# Search over biaxial strain in the (001) plane for a target density of states near the Fermi level in Al3Cu3Ru4 (C2/m)

For Al3Cu3Ru4 (C2/m) we set out to find the biaxial strain in the (001) plane at which its density of states near the Fermi level reaches 0.76 states/eV per atom, within 0.01 states/eV per atom, by calculation with r2SCAN in VASP 6.6.1. Only the settings -1.5, 0, +1.5 and +3 % were available for runs, and no values between them have been computed.

The search opened with a run at 0 %, which gave 0.72 states/eV per atom. Since the value was below the target and one run alone gave no indication of direction, we tried +1.5 % next and obtained 0.76 states/eV per atom. The result matches the target of 0.76 states/eV per atom within the tolerance, and with two runs made the search was finished.